Finding the right biaxial strain in the (001) plane for the density of RbNb2O5 (Cmmm)

We looked for the biaxial strain in the (001) plane that brings the density of RbNb2O5 (Cmmm) to 5.82 g/cm³, with a tolerance of 0.01 g/cm³, using rev-vdW-DF2 in CP2K. Our choice was restricted to the settings we could actually run, which were -2.25, -1.5, -0.75 and 0 %.

The first run, at 0 %, gives 5.66 g/cm³. So far the value is too low. We know that stretching a crystal usually lowers its density, so the next step was -1.5 %, which gave 5.82 g/cm³. This meets the target of 5.82 g/cm³ within the tolerance, which ends the search.